**Tuning the density of ErGa2 (P6/mmm) by biaxial strain in the (10-10) plane**

The target is a density of 8.86 g/cm³ for ErGa2 (P6/mmm), with a tolerance of 0.01 g/cm³. The setting varied is biaxial strain in the (10-10) plane, and each point is calculated with PBEsol in VASP. The accessible settings are limited to -1, -0.5, 0, +0.5 and +1 %.

A first calculation at 0 % returns 8.73 g/cm³. The current value is too low. It is known that stretching a crystal usually lowers its density. Accordingly, -0.5 % comes next and yields 8.80 g/cm³. The last two runs, joined by a straight line, point to about -0.93 %. At -1 %, the nearest setting available, the result is 8.86 g/cm³. That matches the target of 8.86 g/cm³ within the tolerance, and the search stops here.

All runs described above are listed below in the order they were made.

```
strain (%)	density (g/cm³)
0	8.73
-0.5	8.80
-1	8.86
```